Tuning the volume per atom of VSnS4 (P3m1) by biaxial strain in the (0001) plane

Question: at which biaxial strain in the (0001) plane does the volume per atom of VSnS4 (P3m1) reach 19.245 Å³, within 0.030 Å³? Calculations with PBE+D3(BJ) in GPAW 26.7.0 answer it. The set of possible settings is fixed. It consists of -2.25, -1.5, -0.75 and 0 %.

First run: 0 %, giving 19.853 Å³. Because stretching a crystal usually gives it more volume and the current value is too high, the next setting to try is −1.5 %. This yields 19.440 Å³. Draw a straight line through the last two results. It meets the target at roughly −2.21 %. Next run: −2.25 %, giving 19.231 Å³. This lies within the tolerance. The search ends.

All runs are collected below. They appear in the order in which they were made.

```
strain (%)  volume per atom (Å³)
0                         19.853
−1.5                      19.440
−2.25                     19.231
```